### The ionisation energy of films with (100) faces: picking a crystal that meets a target

Here is a search problem. Which of these 10 films with (100) faces has an ionisation energy of 6.25 eV to within 0.09 eV? We answer it with GPAW at the rSCAN level, one candidate after another. All crystal structures were first relaxed with PBE, and the calculations were then done on those structures. For each candidate, the band gap is known from earlier calculations and is shown in the table.

<table>
<tr><th>candidate</th><th>crystal structure</th><th>film</th><th>band gap (eV)</th></tr>
<tr><td>GaIn2As2P(100)</td><td>I-4m2</td><td>8.4 Å</td><td>1.2</td></tr>
<tr><td>LiAgF2(100)</td><td>Pmn2_1</td><td>9.4 Å</td><td>1.5</td></tr>
<tr><td>Si4Ge(100)</td><td>C2/m</td><td>11.3 Å, H-capped</td><td>1.4</td></tr>
<tr><td>Al2GaAs2P(100)</td><td>I-4m2</td><td>8.0 Å</td><td>1.4</td></tr>
<tr><td>AlGa2As3(100)</td><td>Imm2</td><td>8.1 Å</td><td>1.4</td></tr>
<tr><td>Ga2O3(100)</td><td>C2/m</td><td>12.1 Å</td><td>2.6</td></tr>
<tr><td>GeO2(100)</td><td>Pbcn</td><td>8.8 Å</td><td>2.1</td></tr>
<tr><td>BaHCl(100)</td><td>P4/nmm</td><td>4.4 Å</td><td>4.4</td></tr>
<tr><td>AlGa2P3(100)</td><td>Cmc2_1</td><td>5.8 Å</td><td>1.5</td></tr>
<tr><td>Te5Se(100)</td><td>P2</td><td>17.4 Å</td><td>0.5</td></tr>
</table>

For films with (100) faces, earlier results show the band gap and the ionisation energy mostly rising together, so a larger band gap suggests a higher ionisation energy. That guides our choice.

We start with AlGa2As3(100), which gives 5.44 eV.

Being below the target, the result points to a larger band gap. For GeO2(100) (band gap 2.1 eV), the calculation gave 8.84 eV.

Since the result exceeds the target, the next candidate has a smaller band gap. This is LiAgF2(100) (1.5 eV), which gives 6.29 eV.

So this crystal is the one we were looking for.